Here the search runs over 10 crystals that contain niobium, seeking a formation energy of -0.672 eV/atom within 0.030 eV/atom. We compute one candidate at a time, with HSE06 in the unnamed code. Earlier calculations give the following values of mean nearest-neighbour distance for the candidates.

\begin{tabular}{lrr}
\hline
candidate & structure & mean nearest-neighbour distance (Å) \\
\hline
ZrNbC2 & P-3m1 & 2.272 \\
Nb4MoC2N3 & P-6m2 & 2.203 \\
Nb3Rh & Pm-3n & 2.638 \\
TaNbCN & R3m & 2.178 \\
NbV2C & Cmcm & 2.233 \\
Nb3Ru & Fm-3m & 2.771 \\
Hf2NbN & Cmmm & 2.193 \\
Nb2Cr3Mo & R-3m & 2.606 \\
Nb5Mo3 & P4/mmm & 2.755 \\
Nb2Al3Ni & P6\_3/mmc & 2.560 \\
\hline
\end{tabular}

The choice is guided by what earlier results show for crystals that contain niobium, namely that a larger mean nearest-neighbour distance mostly comes with a higher formation energy. We start with Nb5Mo3, whose formation energy comes out as -0.121 eV/atom. The result lies above the target. We therefore move to Nb2Al3Ni, with a smaller mean nearest-neighbour distance of 2.560 Å, and obtain -0.591 eV/atom. To bring the value down, we pick ZrNbC2, whose mean nearest-neighbour distance of 2.272 Å is smaller. This yields -0.854 eV/atom. It is worth recording where this search finishes. The bounds on the mean nearest-neighbour distance are 2.272 Å and 2.560 Å, fixed by the results so far and by the guiding rule, and no untried crystal falls between them. The best we managed was -0.591 eV/atom, for Nb2Al3Ni, after three runs in total.